The question is at which biaxial strain in the (0001) plane the density of AlGaIn4Sb6 (P3m1) reaches 5.37 g/cm³, within 0.01 g/cm³. This is answered by calculations with PBE in VASP 6.6.1. The available settings are limited to -2.4, -1.6, -0.8 and 0 %.

A first calculation was made at 0 %, giving 5.18 g/cm³. The value so far is too low. Since stretching a crystal usually lowers its density, the next run uses -0.8 %, which gives 5.24 g/cm³. From a straight line through the two most recent results, the target should be met near -2.53 %. The run was made at -2.4 %, the nearest possible setting, giving 5.36 g/cm³. This falls within the tolerance, so the search is complete after three runs.

All runs described above are listed below in the order in which they were carried out.

```
strain (%)  density (g/cm³)
0                      5.18
-0.8                   5.24
-2.4                   5.36
```